At what biaxial strain in its plane does the band gap of Hg6TeSe2S3 (single layer) reach 0.401 eV, within 0.006 eV? We answer this with LDA calculations in GPAW. Before these calculations, the structures had been relaxed with r2SCAN. The calculations can be done at 0, +0.8, +1.6 and +2.4 %. No other settings are available.

First run: at 0 %, we get 0.311 eV. Since the first setting was at the end of the list and gave a value that is too low, the remaining settings all lie on one side. We take +0.8 %. The result is 0.357 eV. The linear estimate from the last two runs is about +1.57 %. The nearest setting is +1.6 %. There we get 0.399 eV. That is within the tolerance, so the search stops here.